The target is a mean nearest-neighbour distance of 2.4523 Å for AlBiS3 (R3c), within 0.0006 Å. The setting to vary is the pressure. Each run uses PBEsol in Quantum ESPRESSO 7.5. The available settings are 0, 0.5, 1 and 1.5 GPa, and no others.

First run: 0 GPa. Result: 2.4606 Å.

The result is too high. Recall that pressure usually brings the atoms closer together. We therefore try 1 GPa and get 2.4527 Å. Result: 1 GPa gives 2.4527 Å. This is close enough to 2.4523 Å. In total, two runs were made.